# Finding the biaxial strain in the (11-20) plane that gives NiAs (NiAs type) the density we want

For NiAs (NiAs type), we look for the biaxial strain in the (11-20) plane that brings the density to 7.55 g/cm³, within 0.01 g/cm³. Each run uses PBE in VASP 6.6.1. We can only run calculations at -1, 0, +1 and +2 %, so those are the settings we have to work with.

Our first try is at -1 %, and it comes out at 7.70 g/cm³. Right now we are too high. Here the physics helps: stretching a crystal usually lowers its density. That points us to 0 %, which gives 7.63 g/cm³. A straight line through the last two runs hits the target at about +1.1 %. The nearest setting we can use is +1 %, and it gives 7.57 g/cm³. Good direction, too short a step. We go further, to +2 %, and get 7.51 g/cm³. We end up stuck between +1 % and +2 %. They are neighbours, and 7.55 g/cm³ lies between their results, yet neither is within the tolerance. +1 % comes closest with 7.57 g/cm³. A straight line between the two puts the target at roughly +1.3 %.